This search looks through 8 crystals with the rock-salt structure that contain nitrogen for a bulk modulus of 265 GPa, within 5 GPa. I ran AM05 calculations in VASP for one candidate after another.

The table below gives the mean nearest-neighbour distance of each candidate, taken from earlier calculations.

| candidate | mean nearest-neighbour distance (Å) |
|---|---|
| NbN | 2.203 |
| LaN | 2.626 |
| AlN | 2.021 |
| TiN | 2.103 |
| ZrN | 2.275 |
| HfN | 2.242 |
| InN | 2.323 |
| ScN | 2.236 |

Earlier results for crystals with the rock-salt structure that contain nitrogen show that those with a larger mean nearest-neighbour distance mostly have a lower bulk modulus. I use this to guide the choice.

I began with InN, whose bulk modulus I calculated as 178 GPa. To bring the value up, I picked TiN, with a smaller mean nearest-neighbour distance (2.103 Å), and got 303 GPa. Linear estimate: mean nearest-neighbour distance of about 2.170 Å. Nearest remaining candidate: NbN, 2.203 Å. Result: 334 GPa. Against the rule of thumb, NbN moved away from the target. Since the mean nearest-neighbour distance does not decide everything, I carried on. To bring the value down, I picked ZrN, with a larger mean nearest-neighbour distance (2.275 Å), and got 270 GPa. With this result inside the tolerance, I have found the crystal, after four runs.